The question was which of these 12 indium-doped crystals reaches a change in volume per atom of 0.58 %, give or take 0.06 %. I worked through them one by one with PET-OMat-S in UPET. Here is the distance to the site's neighbours for each candidate, taken from earlier calculations:

| candidate | crystal structure | defect | mean distance to neighbours (Å) |
|---|---|---|---|
| MoN | P6_3mc | In-doped, cell of 32 atoms | 2.306 |
| Zn5SeS4 | R3m | In-doped, cell of 40 atoms | 2.557 |
| MgZnCdO3 | Cm | In-doped, cell of 36 atoms | 2.104 |
| Au | hcp | In-doped, cell of 36 atoms | 2.956 |
| HfZn2SnO6 | R3 | In-doped, cell of 40 atoms | 2.114 |
| ZnO | zinc blende | In-doped, cell of 32 atoms | 2.117 |
| Si3Ge | Pmc2_1 | In-doped, cell of 32 atoms | 2.558 |
| Co2PdPtSi2 | P-4m2 | In-doped, cell of 24 atoms | 2.701 |
| LiPt2Sn | P6_3/mmc | In-doped, cell of 32 atoms | 3.135 |
| Si5GeSn2 | P-42m | In-doped, cell of 32 atoms | 2.605 |
| PbTe | rock salt | In-doped, cell of 32 atoms | 3.235 |
| SiGe7 | P3m1 | In-doped, cell of 32 atoms | 2.598 |

I chose with one rule in mind: for indium-doped crystals, earlier results show the distance to the site's neighbours and the change in volume per atom mostly move in opposite directions, so a larger distance to the site's neighbours points to a smaller change in volume per atom.

First up was In-doped HfZn2SnO6, at 1.20 %.

Too high. Next I took In-doped MoN, whose distance to the site's neighbours is larger (2.306 Å), and got 1.94 %.

In-doped MoN moved the result away from the target despite its distance to the site's neighbours, which shows that distance to the site's neighbours isn't the whole story. The search went on from there. To bring the result down, In-doped Au was taken next, as its distance to the site's neighbours of 2.956 Å is larger. It gave 0.57 %.

So this is the crystal I was looking for, and I stopped after three runs.